Among 11 crystals that contain iron, one with a Fermi velocity of 4.59 ×10⁵ m/s (tolerance 0.05 ×10⁵ m/s) is sought. The Fermi velocity is calculated candidate by candidate using revPBE in SIESTA 5.4.2. These calculations start from structures that had already been relaxed with PBEsol. Each candidate's mean atomic mass is available beforehand and is given in the table.

<table>
<tr><th>candidate</th><th>structure</th><th>mean atomic mass (u)</th></tr>
<tr><td>FePd3</td><td>Cu3Au type</td><td>93.8</td></tr>
<tr><td>Fe2PdPt</td><td>Pmmm</td><td>103.3</td></tr>
<tr><td>Fe2CoPd</td><td>P4/mmm</td><td>69.3</td></tr>
<tr><td>Fe3Pt</td><td>Cu3Au type</td><td>90.7</td></tr>
<tr><td>FeRu2Sn</td><td>Heusler</td><td>94.2</td></tr>
<tr><td>MnFe3</td><td>P4/mmm</td><td>55.6</td></tr>
<tr><td>VFeRu2</td><td>Heusler</td><td>77.2</td></tr>
<tr><td>FeCoNi</td><td>I4mm</td><td>57.8</td></tr>
<tr><td>FePd</td><td>WC type</td><td>81.1</td></tr>
<tr><td>MnFeNiPt</td><td>Pmmm</td><td>91.1</td></tr>
<tr><td>FeCo</td><td>WC type</td><td>57.4</td></tr>
</table>

Earlier results for crystals that contain iron show that those with a higher mean atomic mass mostly have a higher Fermi velocity, which guides the choice of candidate.

The first candidate is FePd, with a Fermi velocity of 3.50 ×10⁵ m/s. The result falls short of the target, so a crystal with a higher mean atomic mass is needed. Fe2PdPt, with 103.3 u, gives 4.56 ×10⁵ m/s. This is the crystal being sought, so the search ends here.